## Adjustment of pressure for a prescribed shortest interatomic distance of GaAs (zinc blende)

At which pressure does the shortest interatomic distance of GaAs (zinc blende) reach 2.443 Å, within 0.004 Å? This is determined by calculations with r2SCAN in the unnamed code. No settings other than -2, -1, 0, 0.9, 2.1, 4.5, 9, 15, 22.5 and 30 GPa were considered in the calculations.

First, a run at 0 GPa is performed, giving 2.454 Å.
The next run used 15 GPa, which gave 2.336 Å. This setting was chosen on the side indicated by physics, since pressure usually brings the atoms closer together and the preceding value was too high.
The target is estimated at about 1.40 GPa by a straight line through the two latest runs. The nearest setting that can be used is 0.9 GPa, and it gives 2.444 Å.
This value lies within the tolerance, so the search was concluded after three runs.